This example shows how to search for the biaxial strain in the (001) plane that brings the volume per atom of Ba2ZnMoO6 (Fm-3m) to 13.06 Å³, within 0.02 Å³. Each run is a PBEsol calculation in VASP. We are limited to a fixed set of settings here, namely -2.25, -1.5, -0.75 and 0 %, so no other values can be chosen.

At 0 %, the first run comes out at 13.11 Å³. At the moment the value is too high. It helps to recall that stretching a crystal usually gives it more volume. Following this, we choose −1.5 %, and the result is 12.95 Å³. Fitting a straight line to the last two runs puts the target at about −0.47 %. Running at the nearest available setting, −0.75 %, we obtain 13.03 Å³. Between the neighbouring settings −0.75 % and 0 %, the result passes the target of 13.06 Å³, yet neither lands within the tolerance. The search therefore ends without a match. The nearest result is 13.03 Å³, for −0.75 %, and interpolating in a straight line puts the target at about −0.47 %.